Which of 10 crystals of space group Amm2 has an estimated Vickers hardness of 4.0 GPa, within 0.1 GPa? We calculate the estimated Vickers hardness one candidate at a time with PBE in VASP.

For each candidate, the formation energy from earlier calculations is listed here.

```
candidate     formation energy (eV/atom)
Al4SbP3                            -0.45
Al4SbAsP2                          -0.42
Al4SbAs3                           -0.38
Al4AsP3                            -0.59
Ga4SbAsP2                          -0.28
In4SbP3                            -0.16
Ga3InSb2As2                        -0.19
AlIn3Sb2P2                         -0.16
Al4As3P                            -0.52
Al2Ga2SbAs2P                       -0.33
```

Earlier results for crystals of space group Amm2 point to a trend. A higher formation energy mostly comes with a lower estimated Vickers hardness, so we pick candidates accordingly. The first candidate is Al2Ga2SbAs2P, with an estimated Vickers hardness of 5.7 GPa. That result is too high, so a crystal with a higher formation energy comes next: In4SbP3, whose formation energy is -0.16 eV/atom. It gives 4.0 GPa. The result is close enough to 4.0 GPa, so we have found the crystal we were after.